Screening tantalum-doped crystals that contain selenium by substitution energy

Here the target is a substitution energy of 1.1 eV, within 0.1 eV. There are 11 tantalum-doped crystals that contain selenium to choose from. We work through them one at a time with PBE+D3(BJ) in VASP. Each candidate's distance to the site's neighbours is already known from earlier work. Here they are.

```
candidate  crystal structure                                                                defect  mean distance to neighbours (Å)
HfTi4Se10              P-3m1                                            Ta-doped, cell of 45 atoms                            2.585
NbMoSe4                P-6m2                                            Ta-doped, cell of 24 atoms                            2.572
WSeS                    P3m1                                            Ta-doped, cell of 36 atoms                            2.447
W2TeSe3                 P3m1                                            Ta-doped, cell of 24 atoms                            2.573
TiSe2              CdI2 type  Ta-doped, −3.6% biaxial strain in the (0001) plane, cell of 27 atoms                            2.557
NbSeS                  P-6m2                                            Ta-doped, cell of 24 atoms                            2.474
TiPtSe4                P-3m1                                            Ta-doped, cell of 24 atoms                            2.603
W3SeS5                    Cm                                            Ta-doped, cell of 27 atoms                            2.464
NbWTeSe3                P3m1                                            Ta-doped, cell of 24 atoms                            2.666
WMoSe2S2               P-6m2                                            Ta-doped, cell of 24 atoms                            2.553
ZrSnSe3S                  Cm                                            Ta-doped, cell of 36 atoms                            2.560
```

Among tantalum-doped crystals that contain selenium, a larger distance to the site's neighbours mostly goes with a higher substitution energy. We use this to choose the next candidate.

Ta-doped WSeS comes first. Its substitution energy is -1.0 eV. That is too low. So we pick a crystal with a larger distance to the site's neighbours: Ta-doped HfTi4Se10, whose distance to the site's neighbours is 2.585 Å. It gives 0.9 eV. The last two results, joined by a straight line, point to a distance to the site's neighbours of roughly 2.600 Å. Next: Ta-doped TiPtSe4 (2.603 Å), result 1.1 eV. This is the crystal we were looking for.